**Dependence of the density of FeGe (P6/mmm) on the biaxial strain in the (0001) plane**

This section determines the biaxial strain in the (0001) plane that brings the density of FeGe (P6/mmm) to 7.34 g/cm³, to within 0.01 g/cm³, using PBE as implemented in GPAW 26.7.0. Calculations are available only at the settings -0.5, 0, +0.5 and +1 %.

A first calculation at 0 % gives a value of 7.38 g/cm³. The value so far is too high. Since stretching a crystal usually lowers its density, the next run used +1 %, which gave 7.27 g/cm³. The last two results, joined by a straight line, point to about +0.36 %. Since the nearest available setting is +0.5 %, the next run is made there. It gives 7.32 g/cm³. No setting satisfies the tolerance in this case. The results for 0 % and +0.5 %, which are neighbours among the available settings, bracket the target of 7.34 g/cm³ without either coming close enough. The best of them is +0.5 %, with 7.32 g/cm³. On a straight line between the two results, the target corresponds to about +0.33 %.